Screening crystals of space group P-6m2 for a target longitudinal speed of sound

The task is to find, among 12 crystals of space group P-6m2, a crystal whose longitudinal speed of sound is 4.1 km/s, with a tolerance of 0.2 km/s. Each candidate is calculated in turn using PET-OMat-S in UPET.

For each candidate, the mean nearest-neighbour distance is already known from previous calculations. These values are collected below.

```
candidate  mean nearest-neighbour distance (Å)
W5Mo2N7                                 2.1878
Mg4As2Te                                2.6047
TiTa2CN2                                2.2140
TiTa8AlC6                               2.2915
FeCo2Pd                                 2.5088
Ta2Nb3N5                                2.2360
AlCu12Sn3                               2.6027
TiMo2N3                                 2.1610
Co6NiPt                                 2.4815
Ti6CrSiC4                               2.2145
Ni3Ge2                                  2.3671
TiCo6W                                  2.4910
```

Since earlier results for crystals of space group P-6m2 show the longitudinal speed of sound mostly to be lower when the mean nearest-neighbour distance is larger, the candidates are chosen with this in mind.

First, FeCo2Pd is calculated, giving 4.9 km/s.

Since the value exceeds the target, the next candidate should have a larger mean nearest-neighbour distance. This is AlCu12Sn3, at 2.6027 Å, which yields 4.4 km/s.

The result is above the target. We therefore move to a larger mean nearest-neighbour distance and take Mg4As2Te (2.6047 Å), which gives 4.1 km/s.

Since this agrees with 4.1 km/s, the crystal sought has been found, after three runs.